The aim is to find the share of Si replaced by Ti at which SiO2 (P3_121) reaches a lattice parameter c of 5.5364 Å, to within 0.0500 Å. We use PBEsol calculations, run in VASP 6.6.1. We can only run the calculation at 0, 33.3, 66.7 and 100 %.

The first run, at 100 %, gives 6.2726 Å.

A first run at the outermost setting gave a value that was too high. The only way to go from there is toward the other end, so we tried 33.3 % next and got 5.6879 Å.

The last step went the right way but not far enough, so we go further, to 0 %. That gives 5.4527 Å.

The search ends without a match. Results for 0 % and 33.3 %, two neighbouring settings, fall on either side of 5.5364 Å, and neither is close enough. The nearest is 0 %, which gave 5.4527 Å. Interpolating linearly between them gives about 12 % for the target.